**Search among crystals of three elements for a target band gap**

Starting from 12 crystals of three elements, candidates were calculated one by one with GLLB-SC in GPAW 26.7.0 to find one with a band gap of 8.2 eV, within 0.3 eV. The structures used here had first been relaxed with PBEsol.

Known values of mean atomic mass for the candidates are listed below.

```json
[
  {"candidate": "CdPdF6 (R-3)", "mean atomic mass (u)": 41.6},
  {"candidate": "LiNbO3 (R3c)", "mean atomic mass (u)": 29.6},
  {"candidate": "BaCO3 (Pnma)", "mean atomic mass (u)": 39.5},
  {"candidate": "CaMg2As2 (P-3m1)", "mean atomic mass (u)": 47.7},
  {"candidate": "Al3Ga5N8 (P1)", "mean atomic mass (u)": 33.9},
  {"candidate": "Ge2SnC3 (Cm)", "mean atomic mass (u)": 50.0},
  {"candidate": "ZnHgS2 (P-4m2)", "mean atomic mass (u)": 82.5},
  {"candidate": "Na2SiO3 (Cmc2_1)", "mean atomic mass (u)": 20.3},
  {"candidate": "CsCu2I3 (Cmcm)", "mean atomic mass (u)": 106.8},
  {"candidate": "SrGa2As2 (P2_1/c)", "mean atomic mass (u)": 75.4},
  {"candidate": "Pb3Te2Se (C2/m)", "mean atomic mass (u)": 159.3},
  {"candidate": "HfGeO4 (I4_1/a)", "mean atomic mass (u)": 52.5}
]
```

Candidates were chosen using a trend seen in earlier results for crystals of three elements, where a higher mean atomic mass mostly came with a smaller band gap.

The search started from LiNbO3, which gave 6.0 eV. This was too low, so a crystal with a lower mean atomic mass came next: Na2SiO3, with a mean atomic mass of 20.3 u. It gave 8.0 eV. This crystal satisfied the target within the tolerance, and no further candidates were checked.